### Pressure as a handle on the lattice parameter b of B8AsPN6 (Pmm2)

We look for the pressure at which B8AsPN6 (Pmm2) has a lattice parameter b of 12.634 Å, within 0.070 Å, using PET-MAD-S 1.6+D3(BJ) in UPET. Keep in mind that runs can be done only at 0, 1.5, 3 and 4.5 GPa.

Starting at 0 GPa, we get 13.809 Å. The value so far is too high. Since pressure usually shortens the lattice parameters, the next run uses 3 GPa, which gives 12.676 Å. This is within the tolerance, so the search ends here.